Finding the strain along [0001] under uniaxial stress that gives VSn2 (P6_422) a target density

I searched for the strain along [0001] under uniaxial stress that gives VSn2 (P6_422) a density of 7.947 g/cm³, accepting a deviation of 0.009 g/cm³. All runs used PET-OMat-S with UPET. Runs are possible at 0, +1.2, +2.4 and +3.6 % and at no other settings.

At +1.2 %, the calculation gives 8.015 g/cm³. Because stretching a crystal usually lowers its density, and the current value is too high, the appropriate next step is +3.6 %. The run there gives 7.927 g/cm³. The results at +1.2 % and +3.6 % are on either side of the target. A run at +2.4 %, in between, gave 7.973 g/cm³. Neither +2.4 % nor +3.6 % gives a result within the tolerance, although the target of 7.947 g/cm³ lies between their results and the two are neighbouring settings. The search therefore ends with no match. The better of the two is +3.6 %, at 7.927 g/cm³, and a straight line between the results would meet the target near +3.1 %.